Which of 10 crystals of space group R3m has a minimum direct gap of 0.20 eV, to within 0.05 eV? I answer it with PBE in GPAW, one candidate after another. The geometries are those relaxed with LDA, a separate step with another method. The table below lists the mean atomic mass of each candidate, which is already known.

| candidate | mean atomic mass (u) |
|---|---|
| HgPbS2 | 118 |
| K2TaNbO6 | 45 |
| CaPt3PbO8 | 74 |
| Sn4Se3S5 | 73 |
| GaBSbAs | 69 |
| MgPbS2 | 74 |
| AlInAsP | 62 |
| Y2Ni2SiTe | 75 |
| GaIn3SbP3 | 79 |
| Si3SnO8 | 28 |

I let earlier results for crystals of space group R3m guide the choice. In those, the minimum direct gap is mostly smaller where the mean atomic mass is higher. My first calculation is for Sn4Se3S5 and gives 0.62 eV. The value is too high. Next is GaIn3SbP3, with a higher mean atomic mass of 79 u, and it gives 0.21 eV. This meets the target 0.20 eV within the tolerance, and the search ends with this crystal.